Our aim is to find the share of P replaced by As at which CdSnP2 (I-42d) has a lattice parameter c of 11.58 Å, within 0.02 Å. To this end we carry out a series of PBEsol calculations in VASP. We should keep in mind that runs are possible only at 0, 25, 50, 75 and 100 %.

Starting at 100 %, we obtain 12.01 Å. The first run was made at one end of the range of settings, and its value came out too high. Only settings on one side of it are left to try, so we turn next to 50 %, which gives 11.80 Å. We are moving in the right direction but have not gone far enough. Continuing to 0 %, we obtain 11.57 Å. The result therefore lies close enough to the target of 11.58 Å, and we stop after three runs. To reach exactly 11.58 Å, interpolation between the runs indicates a setting of about 2.2 %.